Finding a crystal with a wanted Fermi velocity among crystals of two elements

Among 10 crystals of two elements, which reaches a Fermi velocity of 6.594 ×10⁵ m/s to within 0.200 ×10⁵ m/s? Calculations with SIESTA 5.4.2 at the PBE level, one crystal at a time, decide it. Prior to these runs, each structure was relaxed with r2SCAN. Candidates and their mean atomic mass, known beforehand:

\begin{tabular}{lr}
\hline
candidate & mean atomic mass (u) \\
\hline
HfPd (Cmcm) & 142.5 \\
HfPt (Cmcm) & 186.8 \\
SnC (WC type) & 65.4 \\
TaAl (Cmmm) & 104.0 \\
HfAl (Cmcm) & 102.7 \\
AlW (Cmmm) & 105.4 \\
LaGa2 (P6/mmm) & 92.8 \\
TiIn2 (I4/mmm) & 92.5 \\
AlMo (Cmmm) & 61.5 \\
SiC (WC type) & 20.0 \\
\hline
\end{tabular}

The choice is guided by earlier results for crystals of two elements: where the mean atomic mass is higher, the Fermi velocity is mostly lower.

First up is HfAl: 4.753 ×10⁵ m/s. Below the target, hence AlMo next, whose mean atomic mass of 61.5 u is lower. Result: 6.100 ×10⁵ m/s. Since the value is too low, we pick SiC with its lower mean atomic mass (20.0 u) and obtain 10.966 ×10⁵ m/s. The search ends without a match. The results so far and the search rule put the wanted mean atomic mass between 20.0 u and 61.5 u, and no untried candidate falls in that range. The closest result was that of AlMo, at 6.100 ×10⁵ m/s.